Among 11 crystals of space group Cm I want to find one with an effective hole mass of 0.4 mₑ, within 0.1 mₑ. The effective hole mass is computed with PBEsol in VASP 6.6.1 for one candidate after another. For each candidate the minimum direct gap is already available from earlier calculations. I list them here.

| candidate | minimum direct gap (eV) |
|---|---|
| SiGe3Sn2N8 | 1.14 |
| Al4GaB3As8 | 0.44 |
| Ga3In2As3P2 | 0.39 |
| Al2Ga2InN5 | 1.60 |
| AlB2PN2 | 1.45 |
| Sc2AsN | 1.08 |
| Al2GaAs2P | 1.49 |
| ZrSnPb2Se6 | 0.81 |
| KYCd2Cl8 | 3.14 |
| ZnCd4Te5 | 0.71 |
| AlGa2B3N6 | 3.68 |

Earlier results tell me that, for crystals of space group Cm, the effective hole mass mostly follows the minimum direct gap. This guides which candidate I try next. To begin, I calculate KYCd2Cl8 and obtain an effective hole mass of 3.7 mₑ. The result is too high. The next candidate should have a smaller minimum direct gap, so I take Ga3In2As3P2, with 0.39 eV, and obtain 0.1 mₑ. Drawing a straight line through the two latest points, I expect the target at a minimum direct gap of about 0.62 eV. I take ZnCd4Te5, at 0.71 eV, the nearest one left, and obtain 0.2 mₑ. From a linear estimate based on the last two results, the target should lie near a minimum direct gap of 1.35 eV. The closest remaining candidate is AlB2PN2 (1.45 eV). It gives 0.5 mₑ. That meets the target 0.4 mₑ within the tolerance, so the search ends with this crystal.